For Al2AsP (R3m), the strain along [0001] under uniaxial stress is changed until the volume per atom is 21.56 Å³, within 0.03 Å³. All runs are done with PET-MAD-S 1.6+D3(BJ) in UPET. Only the values -1.5, 0, +1.5 and +3 % can be sampled in the calculations.

The first run, at 0 %, gives 21.38 Å³. The last value was too low. It is known that stretching a crystal usually gives it more volume. This points to +3 % as the next setting. The run gave 21.78 Å³. A linear estimate from the last two runs puts the target near +1.3 %. The closest setting is +1.5 %. It gives 21.58 Å³. This meets the target of 21.56 Å³ within the tolerance. The search ends.